At what number of layers is the minimum direct gap of Ga2TeSe (P6_3mc) 0.70 eV, to within 0.05 eV? We find out with r2SCAN+D3(BJ) calculations in GPAW 26.7.0. Runs are possible only at 1, 2, 3 and 4 layers.

The first run, at 2 layers, gives 1.41 eV. The value lies above the target, and a single point gives no direction. We therefore try 4 layers and get 0.69 eV. The value falls within the tolerance. No further run is needed.